Finding the strain along [001] under uniaxial stress that gives Th3B2C3 (P2/m) a chosen density

We want to find the strain along [001] under uniaxial stress at which Th3B2C3 (P2/m) has a density of 9.890 g/cm³, within 0.010 g/cm³. To find it, we use calculations with PET-MAD-S 1.6, carried out in UPET 0.3.1. Calculations are available only at the following settings: -2, -1, 0, +1 and +2 %.

We start at 0 % and obtain 10.010 g/cm³.

The value so far is too high. Since stretching a crystal usually lowers its density, the next setting should lie on the side this indicates, so we try +2 %. It gives 9.885 g/cm³.

That is close enough to 9.890 g/cm³, and the search stops after two runs.